Among 11 crystals that contain tin, one is wanted with a volume per atom of 27.45 Å³, give or take 0.30 Å³. The volume per atom comes from optB86b-vdW calculations in VASP 6.6.1, run for one candidate at a time.

For every candidate, the mean atomic mass is known in advance. Here it is:

```
candidate  structure  mean atomic mass (u)
WSnS4          P-3m1                  71.8
Al3Cu2Sn        Fmm2                  54.5
Si2Sn         I4/mmm                  58.3
GeSnAs2        I-42d                  85.3
Sn4PbSe5      I4/mmm                 107.7
Si2Ge2SnC       P3m1                  55.4
AlCu2Sn3        Fmm2                  85.0
Zr2Ge2SnC       P3m1                  76.4
Al7Sn         P4/mmm                  38.4
GeSn            C2/m                  95.7
Cr3Sn       P6_3/mmc                  68.7
```

Earlier results for crystals that contain tin show that those with a higher mean atomic mass mostly have a larger volume per atom, which helps guide the choice.

First up is WSnS4, with a result of 20.09 Å³.

To bring the value up, a crystal with a higher mean atomic mass is needed. Sn4PbSe5, with a mean atomic mass of 107.7 u, gives 27.47 Å³.

So this is the crystal in question, and the search stops after two runs.